To find which of 12 crystals of space group R-3 reaches a formation energy of -2.721 eV/atom within 0.100 eV/atom, the formation energy is calculated for one candidate after another with r2SCAN+D3(BJ) in the unnamed code.

Candidates and their mean nearest-neighbour distance, from prior calculations:

| candidate | mean nearest-neighbour distance (Å) |
|---|---|
| NaNbO3 | 1.977 |
| LiNbO3 | 1.930 |
| NaTaO3 | 1.996 |
| TiZnF6 | 1.888 |
| HfZnF6 | 2.004 |
| NiPt2Se6 | 2.429 |
| Ni2PtSe6 | 2.401 |
| LiTaO3 | 1.948 |
| La2MgSiO6 | 1.957 |
| La2MgGeO6 | 2.013 |
| GaInO3 | 1.978 |
| MgSiSe3 | 2.488 |

Among crystals of space group R-3, a larger mean nearest-neighbour distance mostly goes with a higher formation energy, according to earlier results. The search uses this.

For GaInO3, the first candidate, the formation energy comes out as -1.971 eV/atom. Since the value is above the target, a candidate with a smaller mean nearest-neighbour distance follows: TiZnF6, at 1.888 Å. Result: -3.278 eV/atom. From the last two points, a linear estimate points to a mean nearest-neighbour distance of roughly 1.926 Å. LiNbO3, with 1.930 Å, is the nearest candidate left. Its result is -2.784 eV/atom. This is the crystal sought, and the search ends.